This section finds, by r2SCAN calculations in GPAW, the pressure at which the lattice parameter a of MgCN2 (R-3m) comes within 0.0070 Å of 3.0997 Å. Calculations are available only at 0, 4, 8, 12 and 16 GPa.

The search begins at 0 GPa with a result of 3.2621 Å.

The result is too high. The next setting, 8 GPa, was taken on the side indicated by the fact that pressure usually shortens the lattice parameters. It gave 3.1605 Å.

The straight line through the previous two results meets the target at roughly 12.8 GPa, so the next run is at 12 GPa, the closest setting available. It gives 3.1195 Å.

A further step in the same direction, to 16 GPa, gives 3.0828 Å.

Between the adjacent settings 12 GPa and 16 GPa the result passes the target 3.0997 Å, but neither value is within the tolerance. The nearest result belongs to 16 GPa and is 3.0828 Å. Interpolating linearly, the target would be reached at about 14.2 GPa.